Determination of the pressure that gives VAlO4 (P-42_1m) a specified density

The task is to determine the pressure at which the density of VAlO4 (P-42_1m) reaches 3.978 g/cm³, within 0.020 g/cm³. This is addressed by calculations with MACE-MPA-0 in MACE. Calculations are available only at the following settings: 0, 4, 8, 12 and 16 GPa.

The search begins at 8 GPa, which gives 4.167 g/cm³. With the result too high, the next setting is chosen on the side indicated by physics: pressure raises the density. The run at 4 GPa returns 4.074 g/cm³.

The linear estimate based on the last two runs is approximately -0.1 GPa. The closest setting that can be used is 0 GPa, and it yields 3.969 g/cm³. This is within the tolerance of the target, and the search ends.